# Screening crystals of space group P-43m that contain tellurium for a chosen band gap

Among 10 crystals of space group P-43m that contain tellurium, I want the one whose band gap comes to 1.900 eV within 0.070 eV. The band gap is calculated with LDA in VASP, candidate by candidate.

The candidates with their known mean atomic mass:

| candidate | mean atomic mass (u) |
|---|---|
| Mg4Te3Se | 69.87 |
| Li2Zn3Te4 | 80.05 |
| Pb4Te3Se | 161.32 |
| Cd4TeSe3 | 101.77 |
| ZnCd3Te4 | 114.13 |
| Cd4Te3Se | 113.93 |
| MgBe3Te4 | 70.22 |
| Mg3ZnTe4 | 81.09 |
| MgHg3Te4 | 142.06 |
| Zn3CdTe4 | 102.37 |

I go by a trend from earlier results for crystals of space group P-43m that contain tellurium: the ones with a higher mean atomic mass mostly have a smaller band gap. I start with Mg4Te3Se: 2.050 eV. Too high, so next a crystal with a higher mean atomic mass: Li2Zn3Te4, at 80.05 u. It gives 1.422 eV. A straight line through the last two results puts the target at a mean atomic mass of about 72.30 u. Of the candidates left, MgBe3Te4 is nearest (70.22 u), and it gives 1.923 eV. That is the one. I stop here.